The question is which biaxial strain in the (001) plane gives KCu4S3 (P4/mmm) an in-plane stress of -1.142 GPa, within a tolerance of 0.200 GPa. Each step is a calculation with r2SCAN, carried out in the unnamed code. Runs are available at -2, -1, +1 and +2 % and at no other settings.

At +1 %, the opening run comes out at 0.627 GPa. So far the result is too high. Physics offers a guide here: more stretching needs more tensile stress. Following that hint, the next run uses -2 % and yields -1.523 GPa. A linear estimate from the last two runs points to roughly -1.5 %, so the next run uses the nearest available setting, -1 %, and yields -0.723 GPa. The search closes without a match. The target of -1.142 GPa lies between the results for -2 % and -1 %, two adjacent settings, but both miss by more than the tolerance allows. Of the pair, -2 % comes nearest with -1.523 GPa. Interpolating linearly between them puts the target at about -1.5 %.

For reference, all of these runs are collected here in the sequence in which they were made.

```
strain (%)  in-plane stress (GPa)
1                           0.627
-2                         -1.523
-1                         -0.723
```